The task is to find, among 8 films that contain carbon, a crystal whose electron affinity lies within 0.070 eV of 3.280 eV. Candidates are calculated one after the other with r2SCAN in VASP.

The following table lists the band gap of each candidate, taken from earlier calculations.

```
candidate       crystal structure             film  band gap (eV)
ScGa3C3(11-20)              P-6m2            6.9 Å          0.498
LaBC(100)                    I4mm            9.9 Å          0.721
Si5C(100)                   I-4m2  3.6 Å, H-capped          1.175
LaCO(010)                    C2/m            4.0 Å          3.983
Na2PtC2(11-20)              P-3m1            9.1 Å          0.264
Si3C(11-20)                  P3m1            8.4 Å          0.299
CaCN2(11-20)                 R-3m            3.7 Å          3.997
LiC(100)                     Immm            7.3 Å          3.847
```

Since earlier results for films that contain carbon show that those with a larger band gap mostly have a smaller electron affinity, the band gap of each candidate offered a guide to where its electron affinity would lie.

LiC(100) is calculated first. Its electron affinity is 2.388 eV. The result is too low. Turning to a smaller band gap, the next candidate is Si5C(100) (1.175 eV), which gives 3.321 eV. This matches the target of 3.280 eV, so the search stops with this crystal.